The search covers 11 crystals that contain fluorine for a density of 5.528 g/cm³, within 0.100 g/cm³. Each candidate is run separately with PBEsol in VASP 6.6.1. Already known for all candidates is the mean atomic mass:

```
candidate          structure  mean atomic mass (u)
BaSrI2F2                R-3m                 86.12
RbMnF3      cubic perovskite                 39.48
InF3               ReO3 type                 42.95
AlAgPt2F12               P-1                 47.06
NbOF2                 P4/mmm                 36.73
Mg3CdH2F6               C2/m                 25.11
Rb3TiF6               I4/mmm                 41.83
Cs2KCrF6               Fm-3m                 47.09
Ca3AsF3                Pm-3m                 36.02
Eu2Cl3F                Pn-3m                 71.54
ScHF2                 P4/mmm                 20.99
```

Since a higher mean atomic mass has mostly meant a higher density for crystals that contain fluorine in earlier results, the next candidate is picked by its mean atomic mass. Starting with AlAgPt2F12, the calculated density is 5.890 g/cm³. The result is too high. Next comes Rb3TiF6, whose mean atomic mass is lower (41.83 u). It gives 3.478 g/cm³. Since the result falls short of the target, the next candidate is chosen with a higher mean atomic mass. This is InF3, with a mean atomic mass of 42.95 u, and its calculation yields 4.005 g/cm³. Outcome: none. By the search rule and the results so far, the mean atomic mass should lie between 42.95 u and 47.06 u. No remaining candidate has a mean atomic mass in that interval. The nearest value came from AlAgPt2F12 (5.890 g/cm³).